**A crystal of specified electron affinity from single layers**

The 10 single layers are searched for an electron affinity of 2.621 eV, within 0.100 eV, by calculating one candidate at a time with revTPSS in VASP 6.6.1. Structures had been relaxed with PBE before these calculations.

The table lists the band gap of each candidate, as obtained in earlier calculations.

| candidate | band gap (eV) |
|---|---|
| GeSiC2 | 2.41 |
| SiGe3C4 | 2.30 |
| Si3GeC4 | 2.49 |
| Zr3Se5S | 0.66 |
| Mg3CdI8 | 2.66 |
| SbAsTe2Se | 0.69 |
| GaAgBr4 | 1.60 |
| B2CS | 1.43 |
| SnSe2 | 0.85 |
| SiC | 2.65 |

For single layers, earlier results link a larger band gap mostly to a smaller electron affinity. The search uses this to choose candidates.

Starting with SiC gives 2.407 eV. Too low, hence a smaller band gap. Si3GeC4, at 2.49 eV, gives 2.514 eV. A straight line through the last two results puts the target at a band gap of about 2.33 eV. Of those left, SiGe3C4 comes nearest (2.30 eV) and gives 2.617 eV. The target of 2.621 eV is met by SiGe3C4, with 2.617 eV, after three runs.